The task was to determine at which pressure TaAlO4 (P-4m2) has a band gap of 4.43 eV to within 0.01 eV. I answered it with r2SCANh runs in VASP. Structural relaxation was done separately, with PBE, before these runs. I can only run calculations at the following settings: 0, 4, 8, 12 and 16 GPa.

I began with a run at 8 GPa, which gave 4.35 eV.

The value is below the target. To find the direction, I tried 0 GPa, which gave 4.24 eV.

From a straight line through the last two runs I expected the target near 13.8 GPa. The run at 12 GPa, the nearest setting, gave 4.39 eV.

A straight line through the last two runs reaches the target at about 15.2 GPa. The nearest available setting is 16 GPa, which gave 4.43 eV.

The result lies within the tolerance of the target, so no further runs are needed.